Setting the transverse strain of TiSiC2 (P3m1) by variation of strain along [0001] under uniaxial stress

Calculations (PET-OMAD-S, UPET) are used to find at which strain along [0001] under uniaxial stress the transverse strain of TiSiC2 (P3m1) equals -0.6 %, to within 0.1 %. Runs are possible only at the following settings: -2, -1, +1 and +2 %.

Run 1, at -1 %: 0.3 %.

Result so far: too high. It is known that a crystal that is stretched in one direction usually shrinks across it. Accordingly, +1 % was run next and gave -0.3 %.

By a straight line through the two latest results, the target lies at about +2.0 %. The run at +2 %, nearest to it, gives -0.6 %.

The result lies within the tolerance of the target, so the search was ended after three runs.